The transverse strain of Sr3HfTiO7 (I4mm) depends on the strain along [100] under uniaxial stress. We look for the strain along [100] under uniaxial stress that gives 0.3 %, within 0.1 %. For this we run PET-OMAD-S calculations in UPET. The calculations can be done only at -2.4, -1.2, +1.2 and +2.4 %.

The first run is at -2.4 %. It gives 0.5 %. So far the result is too high. Since a crystal that is stretched in one direction usually shrinks across it, we move to +1.2 %. The result is -0.2 %. By a straight line through the last two points, the target lies at about -1.4 %. We run at -1.2 %, the nearest setting. This gives 0.2 %. This value is close enough to the target. No further runs are needed.

The next table collects the runs described so far. They are listed in the order they were made.

```
strain (%),transverse strain (%)
-2.4,0.5
1.2,-0.2
-1.2,0.2
```